### Search over pressure for a target band gap of PbTe (rock salt)

The task was to determine at which pressure PbTe (rock salt) has a band gap of 0.58 eV to within 0.01 eV. I answered it with PBE runs in FLEUR. All structures used here had first been relaxed with PBEsol. Calculations can be carried out at 0, 1.5, 3 and 6 GPa and at no other setting.

I began with a run at 0 GPa, which gave 0.71 eV. I started at the end of the available range and got a value that was too high. That leaves only the settings on one side, and I continued with 3 GPa, which gave 0.57 eV.

The result lies within the tolerance of the target, so no further runs are needed. I estimate by interpolation that exactly 0.58 eV is reached at about 2.79 GPa.